**Biaxial strain in the (110) plane as a control on the mean nearest-neighbour distance of Sr2ZrHfO6 (I4/m)**

We sought the biaxial strain in the (110) plane at which the mean nearest-neighbour distance of Sr2ZrHfO6 (I4/m) reached 2.221 Å to within 0.003 Å, using PET-OMat-S calculations in UPET. Runs were possible only at -3, -1.5, 0, +1.5 and +3 %.

We started at 0 %, which gave 2.196 Å. Because stretching a crystal usually moves its atoms apart, and the value so far was too low, we moved to +1.5 %. It gave 2.209 Å.

From a straight line through the last two points, the target lay at about +2.9 %. The run at +3 %, the nearest setting, gave 2.222 Å. The value was within the tolerance, which ended the search.